To see at which biaxial strain in the (001) plane Si2Ge2SnC (I-4m2) attains a mean nearest-neighbour distance of 2.2349 Å, within 0.0010 Å, we run a sequence of calculations with PBEsol in GPAW. We should keep in mind that runs can only be made at the following settings: -1.6, -0.8, 0, +0.8 and +1.6 %.

The first run, at 0 %, gives 2.2433 Å.

The value so far is too high. Since stretching a crystal usually moves its atoms apart, the next setting should lie on the side this indicates, and so we take −1.6 %, which gives 2.2315 Å.

A linear estimate from the last two runs puts the target at roughly −1.14 %. The nearest setting is −0.8 %, which gives 2.2377 Å.

No setting delivers a result within the tolerance. The target of 2.2349 Å is bracketed by the adjacent settings −1.6 % and −0.8 %, but neither one is close enough. We therefore report −0.8 %, with 2.2377 Å, as the nearest, and note that a linear estimate puts the target at about −1.16 %.